Calculations with VASP 6.6.1, using mBJ, are performed candidate by candidate in order to find which of 12 crystals that contain niobium has an effective hole mass of 1.1 mₑ, within 0.1 mₑ. Structural relaxation had been carried out in advance with PBE.

The band gap of every candidate is already known from previous calculations. The values are as follows.

```
candidate           band gap (eV)
Lu2TaNbO8 (P2)              4.585
KNbSe3 (R3m)                0.349
KNbS3 (R3m)                 0.812
NbGaPb2O6 (P4/mmm)          1.799
KLiNb2O6 (R3)               3.387
NaLiNb2O6 (R3)              3.925
ScNbO4 (P-4m2)              2.816
TaNbSb2O10 (P1)             3.231
Li2TaNbO6 (R-3)             3.675
KLiTaNbO6 (R3)              3.469
TaNbSe5 (Cm)                0.675
TaNbS5 (Cm)                 0.842
```

In earlier results for crystals that contain niobium, the band gaps and effective hole masses have mostly risen together, a larger band gap usually meaning a larger effective hole mass. The selection follows this pattern. First in line is KNbS3, with a calculated effective hole mass of 0.8 mₑ. Being too low, the result points towards a larger band gap. The choice falls on TaNbS5 (0.842 eV), which gives 1.1 mₑ. As the value lies within the tolerance of the target, this crystal is the one sought, found after two runs.